The question addressed here is what biaxial strain in the (11-20) plane gives Mg2ZnCdO4 (P3m1) a maximum zone-centre phonon frequency without LO shift of 578.3 cm⁻¹, allowing a deviation of 1.0 cm⁻¹. It is answered by calculations with PBE in VASP. Only the following settings can be computed: 0, +1.2, +2.4 and +3.6 %.

Starting at 0 %, the calculation returns 594.9 cm⁻¹. With the first run at the outermost setting and its value too high, only settings on the opposite side are left to consider. The next run, at +1.2 %, gives 587.6 cm⁻¹. The last two runs, joined by a straight line, point to approximately +2.7 %. At +2.4 %, the closest available setting, the value is 578.4 cm⁻¹. This agrees with the target of 578.3 cm⁻¹ within the tolerance, and the search ends after three runs.